Which thickness of a hydrogen-capped film with (010) faces gives SiGe (Ama2) a band gap of 0.59 eV, within 0.06 eV, is determined here by calculations with PBEsol in GPAW 26.7.0. Runs could be performed at 5.5, 11.1, 16.6 and 22.2 Å and at no other settings.

A first calculation at 16.6 Å gives 0.70 eV.

This is too high, and one run does not show which way to go, so a second run is made at 5.5 Å. It gives 1.84 eV.

On the opposite side, at 22.2 Å, the value becomes 0.56 eV, the previous step having gone the wrong way.

The result falls within the tolerance, which concluded the search.